The target is a band gap of 4.00 eV, with a tolerance of 0.20 eV, among 10 crystals that contain nitrogen. Each candidate is calculated in turn with PW91 in GPAW 26.7.0. These calculations start from structures that had already been relaxed with PBEsol.

The mean atomic mass is already known for every candidate and is listed below.

| candidate | structure | mean atomic mass (u) |
|---|---|---|
| Ga2AsN | P3m1 | 57 |
| ScAlN2 | R-3m | 25 |
| Zr3Si3N8 | C2 | 34 |
| Si3N4 | I-43d | 20 |
| GaB3P2N2 | Amm2 | 24 |
| TiMoN2 | P-3m1 | 43 |
| ZrMoN2 | P-3m1 | 54 |
| TiCr2MoN4 | Pmm2 | 38 |
| BN | zinc blende | 12 |
| Si2GeN4 | P2_1/m | 26 |

Earlier results for crystals that contain nitrogen show that those with a higher mean atomic mass mostly have a smaller band gap. This guides the choice of candidates. Starting with Ga2AsN, the calculation gives 0.00 eV. The result falls short of the target. Moving to a lower mean atomic mass, the next candidate is Si2GeN4 (26 u), which gives 3.74 eV. Drawing a straight line through the last two points, the target lies near a mean atomic mass of 24 u. The closest candidate left is GaB3P2N2, at 24 u, with a result of 0.00 eV. The result for GaB3P2N2 moved away from the target, against the rule of thumb, so mean atomic mass is not all that counts. The search goes on. With the result too low, BN follows, having a lower mean atomic mass of 12 u. It gives 4.53 eV. With the result too high, Si3N4 follows, having a higher mean atomic mass of 20 u. It gives 4.12 eV. This is the crystal that was looked for, so the search ends here.